Our goal here is a band gap of 8.99 eV for CaF2 (Pnma), within 0.06 eV. We vary the thickness of a film with (010) faces and calculate each setting with HSE06@PBE in GPAW. The geometry comes from another method: we relax each crystal structure with PBEsol before computing anything else. The runs are limited to 3.6, 5.3, 7.1 and 8.9 Å, and nothing in between.

We begin with 3.6 Å, which gives 9.71 eV.

Starting at an end of the range, we get a value that is too high. That leaves one direction to search in. 5.3 Å comes next and gives 9.00 eV.

We are within the tolerance now, so we can stop. In total it takes two runs.